Control of the minimum direct gap of CuH (wurtzite) by biaxial strain in the (0001) plane

The target is a minimum direct gap of 1.515 eV ± 0.007 eV for CuH (wurtzite). The required biaxial strain in the (0001) plane is found from PBEsol+D3 runs in SIESTA. All crystal structures had been relaxed with PBEsol prior to these calculations. The accessible settings are restricted to -2.4, -1.2, 0, +1.2 and +2.4 %.

We begin at -2.4 % and obtain 1.559 eV. The opening run at an extreme setting came out too high, which leaves settings on one side only. At 0 %, the value is 1.484 eV.

A straight line through the last two runs reaches the target at about -1.0 %. The nearest available setting, -1.2 %, gives 1.516 eV. This meets the target of 1.515 eV within tolerance, ending the search after three runs.